The question was what thickness of a film with (100) faces brings the density of states near the Fermi level of WMoSi4 (C2/m) to 0.53 states/eV per atom, give or take 0.04 states/eV per atom. I searched for the answer with PBEsol in Quantum ESPRESSO. I can't choose the setting freely. The runs can be done at 3.9, 7.8, 11.7 and 15.6 Å and at no other values.

I started at 15.6 Å and got 0.30 states/eV per atom. The value from my first run was too low, and that run had used the last setting available in that direction. That left one side only, so I tried 7.8 Å and got 0.56 states/eV per atom. This is close enough to 0.53 states/eV per atom, and the search ended with that run.